Adjusting share of Ag replaced by Co to reach a set volume per atom for Ag (fcc)

Question: at which share of Ag replaced by Co does the volume per atom of Ag (fcc) reach 15.6 Å³, within 0.4 Å³? Answered by calculations with PBE in Quantum ESPRESSO. The calculations can be done at 0, 25, 50, 75 and 100 % and at no other settings.

Run 1, at 100 %, gives 10.9 Å³. The starting setting was the end of the available range, and its value was too low. The search can move in one direction only. Next: 75 %, giving 12.6 Å³.

Straight-line estimate: 31 %. Next run at the nearest available setting, 25 %. Result 16.5 Å³. The target lies between the results at 25 % and 75 %. Next run at 50 %, between them: 14.5 Å³. Between 25 % and 50 % there is no further setting, and the target 15.6 Å³ lies between their results without either being within tolerance. Nearest result: 16.5 Å³, from 25 %. Estimated crossing by straight line: about 36 %.